Searching among crystals that contain sodium for a wanted shear modulus

My aim was to find a crystal among 12 crystals that contain sodium with a shear modulus of 17.4 GPa, allowing a deviation of 0.8 GPa. Each candidate was calculated separately with r2SCAN+D3(BJ) in GPAW.

For each candidate, the volume per atom is known from earlier calculations, as shown in the following table.

```
candidate   structure  volume per atom (Å³)
NaH         rock salt                  13.4
Na2HF          P4/mmm                  12.5
KNa3H4          Pm-3m                  15.8
KNaH2          P4/mmm                  18.0
K3NaH4          Pm-3m                  19.9
Na2Ag2TeSe       P4mm                  22.9
NaHgP          P6_3mc                  24.8
KNaTe          P4/nmm                  33.9
NaSnP          P6_3mc                  24.9
NaF         rock salt                  12.0
Na4HF3          Pm-3m                  12.3
Na4H3F          Pm-3m                  12.9
```

Earlier results for crystals that contain sodium show that those with a larger volume per atom mostly have a lower shear modulus. I used this to guide my choice.

I started with K3NaH4, which gave 13.2 GPa. Since the result was below the target, I moved to a smaller volume per atom and tried KNaH2 (18.0 Å³), which gave 15.3 GPa. From a linear estimate based on the last two results, the target should lie near a volume per atom of 16.1 Å³. The closest remaining candidate was KNa3H4, at 15.8 Å³, which gave 18.2 GPa. So the answer is KNa3H4, with 18.2 GPa. This took three runs.